Our task is to find the strain along [100] under uniaxial stress for which the volume per atom of In3SbAs2 (Imm2) comes to 31.663 Å³, allowing a deviation of 0.020 Å³. The calculations are done with MACE-MPA-0 in MACE. The available settings are -3, -2, -1 and 0 %. Any answer therefore has to be one of these values.

Our first calculation is at 0 %. The result is 31.772 Å³. The result so far is too high. Since stretching a crystal usually gives it more volume, the next setting should lie on the side that corrects this, so we ran -2 %, which gave 31.534 Å³.

Drawing a straight line through the last two results, we expect the target near -0.9 %. We take the closest setting we can, -1 %, and get 31.657 Å³. The value is within the tolerance, which completes the search after three runs.